## Finding the biaxial strain in the (001) plane at which ZrNb2O6 (Immm) reaches a target density

We determine at what biaxial strain in the (001) plane the density of ZrNb2O6 (Immm) comes to 6.350 g/cm³ within a tolerance of 0.006 g/cm³. The calculations are carried out with SevenNet-l3i5 in SevenNet. Within the present set of calculations, the setting can take only the values -2.25, -1.5, -0.75 and 0 %, and values in between are not accessible.

Starting at 0 %, we obtain 6.275 g/cm³. As the current result is too low and stretching a crystal usually lowers its density, the search continues on the side this indicates, with -1.5 %. That run gives 6.348 g/cm³. The target of 6.350 g/cm³ is thus met within the tolerance, which concludes the search.